**Exercise: screening crystals that contain scandium for a chosen band gap**

Among 8 crystals that contain scandium, which one has a band gap of 1.499 eV, within 0.100 eV? I find out with SCAN calculations in VASP 6.6.1, one crystal at a time. I took crystal structures that had already been relaxed with PBEsol. For each candidate I already have the mean atomic mass, shown in the table below.

<table>
<tr><th>candidate</th><th>structure</th><th>mean atomic mass (u)</th></tr>
<tr><td>ScTlS2</td><td>R-3m</td><td>78</td></tr>
<tr><td>ScAuO3</td><td>C2/c</td><td>58</td></tr>
<tr><td>YScGaN3</td><td>Cm</td><td>41</td></tr>
<tr><td>ScZrRu2</td><td>P4/mmm</td><td>85</td></tr>
<tr><td>ScPb2PTe6</td><td>Fm-3m</td><td>126</td></tr>
<tr><td>ScAlInN3</td><td>Imm2</td><td>38</td></tr>
<tr><td>DyScTe2</td><td>R-3m</td><td>116</td></tr>
<tr><td>ScAlO3</td><td>Cm</td><td>24</td></tr>
</table>

In earlier results for crystals that contain scandium, the mean atomic mass and the band gap mostly move in opposite directions: a higher mean atomic mass usually means a smaller band gap. I let this guide the search. The first candidate is ScAlO3, and its band gap comes out as 4.585 eV. Since the value is too high, I move to ScZrRu2, whose mean atomic mass is higher at 85 u. The result is 0.000 eV. By a straight line through the two latest results, the target should lie at a mean atomic mass near 65 u. The remaining crystal closest to this is ScAuO3 (58 u). Its result is 1.446 eV. This is the crystal I was after, which ends the search.